The aim is to find the biaxial strain in its plane at which the mean nearest-neighbour distance of SnSeS (single layer) reaches 2.668 Å, to within 0.003 Å. Calculations with PBEsol in SIESTA are used for this. Only the following settings can be calculated: 0, +0.75, +1.5 and +3 %.

A first run at +0.75 % yields 2.654 Å. The value so far is too low. Since stretching a crystal usually moves its atoms apart, the next setting is +3 %, which gives 2.678 Å. The straight line through the two most recent runs meets the target at about +2.06 %. At +1.5 %, the nearest setting, the result is 2.662 Å. The search ends without a match. The target of 2.668 Å falls between the results for neighbouring settings +1.5 % and +3 %, yet both miss the tolerance. +1.5 % comes closest, with 2.662 Å, and linear interpolation puts the target near +2.06 %.